Searching among crystals that contain bismuth for a chosen effective electron mass

Our question is which of 11 crystals that contain bismuth has an effective electron mass of 0.41 mₑ, allowing a tolerance of 0.02 mₑ. We calculate the effective electron mass with GLLB-SC in GPAW 26.7.0, one candidate after another. The structures used here were not relaxed with the same method but had been relaxed beforehand with r2SCAN+D3(BJ). Earlier calculations have already provided the band gap for every candidate, as shown in the table below.

```
candidate	band gap (eV)
Bi3SbS6 (Cm)	1.836
BiSb3S6 (Cm)	1.996
BiSb3Se6 (Cm)	0.451
Bi3SbTe5S (Cm)	0.703
BiSbS2I2 (Pmn2_1)	2.782
Bi2O3 (Fd-3m)	5.001
Bi3SbTe6 (Pm)	0.798
BiBr3 (C2/m)	4.472
Bi4S4I3Cl (Pm)	3.031
BiSb3Te6 (Pm)	0.650
BiSbS3 (Cm)	1.826
```

A helpful pattern comes from earlier results for crystals that contain bismuth: when the band gap is larger, the effective electron mass is mostly larger too. We use this to decide where to look.

1. The first candidate is Bi3SbTe6, and the calculation gives an effective electron mass of 0.13 mₑ.
2. The result is too low. Following our rule, we turn to Bi4S4I3Cl, which has a larger band gap of 3.031 eV, and obtain 0.46 mₑ.
3. A linear estimate from the last two results gives a band gap of about 2.693 eV. The closest remaining candidate is BiSbS2I2, at 2.782 eV. The result is 0.40 mₑ.

With this result we have found the crystal we were after, and no further calculations are needed. In total, the search for 0.41 mₑ took three runs.